## Matching a wanted band gap within crystals of space group I-4

The target is a band gap of 0.5 eV, within 0.1 eV. The candidates are 12 crystals of space group I-4. Each is calculated in turn with PBEsol+D3(BJ) in GPAW 26.7.0. The geometry of each crystal was first relaxed with r2SCAN.

The table below lists the known mean atomic mass of each candidate.

| candidate | mean atomic mass (u) |
|---|---|
| ZnAlGaS4 | 41.5 |
| GaCuHg2Se4 | 106.3 |
| BaCaGe2H4O8 | 28.4 |
| Cu2ZnSnSe4 | 78.4 |
| Zn4BeSe5 | 66.5 |
| MgZn4S5 | 44.6 |
| AlInCu2Te4 | 97.4 |
| Mg4BeSe5 | 50.1 |
| GaCuHg2Te4 | 130.6 |
| GaCuHg2S4 | 82.8 |
| Ga2CdSe4 | 81.1 |
| MgHg4S5 | 98.7 |

The choice rests on earlier results for crystals of space group I-4. There, a higher mean atomic mass mostly comes with a smaller band gap.

The first calculation is for BaCaGe2H4O8. It yields 4.2 eV.

This is too high. So a crystal with a higher mean atomic mass comes next. That is GaCuHg2Se4, with a mean atomic mass of 106.3 u. It gives 0.0 eV.

The linear estimate from the last two results is a mean atomic mass of about 97.0 u. The closest remaining candidate is AlInCu2Te4, with 97.4 u. Its result is 0.5 eV.

This matches the target of 0.5 eV. The crystal sought is found after three runs.